Selection of a crystal from crystals of space group P-3m1 that contain antimony by its volume per atom

The question is which of 10 crystals of space group P-3m1 that contain antimony has a volume per atom of 20.66 Å³, within 0.70 Å³. The volume per atom is calculated for one candidate at a time with PBE in VASP.

The known values of mean atomic mass for all candidates are given in the following table.

\begin{tabular}{lr}
\hline
candidate & mean atomic mass (u) \\
\hline
Bi3Sb2 & 174 \\
Al4B3Sb & 33 \\
Na2Sb3 & 82 \\
Ga3BSb2 & 77 \\
CdSb2O4 & 60 \\
Sb2Se5 & 91 \\
AlIn2Sb2As & 96 \\
Sb2C3 & 56 \\
In3Sb2 & 118 \\
CdSb2O2 & 78 \\
\hline
\end{tabular}

For crystals of space group P-3m1 that contain antimony, earlier results show that a higher mean atomic mass mostly goes with a larger volume per atom. This was used to guide the choice.

1. The first candidate is In3Sb2, for which a volume per atom of 31.76 Å³ is obtained.
2. To bring the result down, CdSb2O4 was tried, having a lower mean atomic mass of 60 u. It gives 17.03 Å³.
3. A linear estimate from the last two results places the target near a mean atomic mass of 74 u. The closest remaining candidate is Ga3BSb2, at 77 u, which gives 20.76 Å³.

This is therefore the crystal that was being looked for, with the target of 20.66 Å³ met within tolerance.